This search covers 11 crystals that contain calcium. The aim is a formation energy of -3.6274 eV/atom, with a tolerance of 0.1000 eV/atom, and the formation energy is computed with PBE in GPAW 26.7.0 for one candidate at a time. We start from the mean nearest-neighbour distance of each candidate, which earlier calculations provide:

```
candidate          structure  mean nearest-neighbour distance (Å)
SrCaFe2Bi4              P4mm                                3.022
RbCa4AsO3              P-6m2                                2.399
Ca2ZnBi2                Ibam                                2.956
CaSiO3      cubic perovskite                                1.959
BaCaZr2O6               Amm2                                2.161
CaTi2PbO6               Pmm2                                1.972
CaNi2Si2              I4/mmm                                2.470
CaMgF4                Cmc2_1                                2.047
K2CaZrO4               F-43m                                2.478
Ca3NF3                 Pm-3m                                2.406
CaCo2Ge2              I4/mmm                                2.496
```

For crystals that contain calcium, previous results suggest that the mean nearest-neighbour distance and the formation energy tend to rise together: a larger mean nearest-neighbour distance mostly means a higher formation energy. The search makes use of this.

Our first calculation was for Ca2ZnBi2. Its formation energy is -0.6353 eV/atom. The target lies lower, so we went to a crystal with a smaller mean nearest-neighbour distance: CaMgF4, at 2.047 Å, which gives -3.6507 eV/atom. With this value inside the tolerance, the search is complete and this crystal is the answer.